## Which of the crystals of two elements has the wanted minimum direct gap

I search 11 crystals of two elements for a minimum direct gap of 1.4 eV, within 0.1 eV. Each candidate gets its own AM05 calculation in VASP.

Here is the mean nearest-neighbour distance for each candidate, as known from earlier calculations.

```
candidate,structure,mean nearest-neighbour distance (Å)
BeS,zinc blende,2.100
BaSe3,P-42_1m,2.627
GeSe,R3m,2.655
SiGe,R-3m,2.399
Nb2O5,C2/m,1.857
BaS3,P-42_1m,2.353
SiGe3,P-4m2,2.429
BSb,zinc blende,2.266
BaTe3,P-42_1m,3.144
GeO2,P4_12_12,1.748
SnO2,rutile,2.072
```

Earlier results for crystals of two elements show that those with a larger mean nearest-neighbour distance mostly have a smaller minimum direct gap, and I use that to guide the choice.

My first calculation is for BaSe3 and gives 1.0 eV. Since the result lies below the target, I pick SiGe3, whose mean nearest-neighbour distance is smaller at 2.429 Å. It gives 0.6 eV. SiGe3 goes the wrong way, contrary to the rule of thumb. The mean nearest-neighbour distance alone does not decide the result. Since the result lies below the target, I pick BSb, whose mean nearest-neighbour distance is smaller at 2.266 Å. It gives 2.7 eV. Going by a straight line through the last two results, the target lies near a mean nearest-neighbour distance of 2.367 Å. The closest remaining candidate is BaS3, at 2.353 Å, which gives 1.4 eV. That is within the tolerance, so this is the crystal the search was for.